### Si4Ge3C (Amm2): solving for the strain along [010] under uniaxial stress that yields a given transverse strain

At what strain along [010] under uniaxial stress does Si4Ge3C (Amm2) reach a transverse strain of -0.29 %, to within 0.03 %? To find out, we run PBEsol calculations in GPAW at several settings. The set of settings that can be run is fixed to -1, -0.5, +0.5 and +1 %.

Our first setting is -0.5 %, which gives 0.14 %. Running +0.5 % next gives -0.13 %. This setting was chosen because the value was too high and a crystal that is stretched in one direction usually shrinks across it. A straight line through the last two runs reaches the target at about +1.09 %. The nearest available setting is +1 %, which gives -0.27 %. This is within the tolerance of the target, so the search stops here.

Here is the full list of runs described above, from first to last.

| strain (%) | transverse strain (%) |
|---|---|
| -0.5 | 0.14 |
| 0.5 | -0.13 |
| 1 | -0.27 |